We want the volume per atom of CuAg7O4 (R-3m) at 17.86 Å³, within 0.01 Å³. Calculations with CHGNet 0.3.0 in the chgnet package tell us which biaxial strain in the (10-10) plane achieves this. Here the calculation accepts only a few settings, namely -2, -1, 0, +1 and +2 %.

Our first setting is 0 %. It gives 17.94 Å³. So far the result is too high. We know that stretching a crystal usually gives it more volume. This points us to -2 %, and the run there gives 17.77 Å³.

The last two runs, joined by a straight line, put the target at about -0.9 %. We take -1 % as the nearest setting and find 17.85 Å³. With this value inside the tolerance, the search is complete after three runs.